**Setting the Fermi velocity of CoNiPt2 (Cmmm) by biaxial strain in the (010) plane**

This memo records a search for the biaxial strain in the (010) plane at which CoNiPt2 (Cmmm) has a Fermi velocity of 2.89 ×10⁵ m/s, within 0.01 ×10⁵ m/s, using vdW-DF-cx in SIESTA. The crystal structures were relaxed beforehand with a different method, PBEsol. The accessible settings are limited to -2, -1, 0, +1 and +2 %.

Run 1 at 0 %: 2.96 ×10⁵ m/s. Too high. To establish the direction, the next run is at -2 %, which gives 3.02 ×10⁵ m/s. The last two runs, joined by a straight line, give an estimate of about +2.3 %. The next run is at +2 %, the nearest setting available, and gives 2.82 ×10⁵ m/s. A straight line through the last two runs reaches the target at about +0.6 %. The nearest available setting is +1 %, which gives 2.89 ×10⁵ m/s. This satisfies the tolerance, so no further runs are needed. Total: four runs.